Search over biaxial strain in the (110) plane for a target Fermi velocity in PtRh (P4/mmm)

At which biaxial strain in the (110) plane does the Fermi velocity of PtRh (P4/mmm) come to 3.858 ×10⁵ m/s, within 0.010 ×10⁵ m/s? PBEsol calculations in GPAW 26.7.0 were used to find out. The available runs covered -1.6, 0, +0.8 and +1.6 %, and nothing in between or beyond.

A first calculation at 0 % returned 3.926 ×10⁵ m/s. This was too high. With only one run, the direction was not yet known, so a second run was made at +1.6 %. It gave 3.795 ×10⁵ m/s.

By linear estimate from the two latest runs, the target lay near +0.83 %. The next run used +0.8 % and gave 3.864 ×10⁵ m/s. The tolerance was met, and the search ended here.